Runs with PBE+D3(BJ) in the unnamed code were used to locate the strain along [11-20] under uniaxial stress at which the transverse strain of NbSn3Se8 (P-6m2) equals 0.45 % to within 0.07 %. We can run the calculations at -2.4, -1.2, +1.2 and +2.4 % and at no other setting.

A first calculation at +2.4 % returns −0.46 %. So far the value is too low. The next setting follows from the fact that a crystal that is stretched in one direction usually shrinks across it, which points to +1.2 %. Its result is −0.33 %.

The last step helped but did not go far enough. At −1.2 %, further in the same direction, the result is 0.33 %. The direction was right, but the step was too small. Going further to −2.4 % gives 0.67 %. The search ends without a match. The results for −2.4 % and −1.2 %, which are adjacent settings, bracket 0.45 %, yet both miss the tolerance. Best is −1.2 % with 0.33 %, and interpolating linearly gives about −1.6 %.